For VW4N5 (P-6m2), the aim was to find the biaxial strain in the (0001) plane at which the mean nearest-neighbour distance reaches 2.152 Å, to within 0.001 Å. The calculations were made with PBE in VASP. Runs are possible only at the following settings: -2.25, -1.5, -0.75 and 0 %.

I began at 0 %, which gave 2.165 Å. With the result too high, I relied on the fact that stretching a crystal usually moves its atoms apart. That points towards -1.5 %, which gave 2.154 Å. Since the last step helped but did not go far enough, I continued to -2.25 %, which gave 2.148 Å. The target of 2.152 Å falls between the results for the neighbouring settings -2.25 % and -1.5 %. Since neither result is within the tolerance, no setting qualifies. The best available is -1.5 %, with 2.154 Å, and a linear estimate between the two results gives about -1.75 %.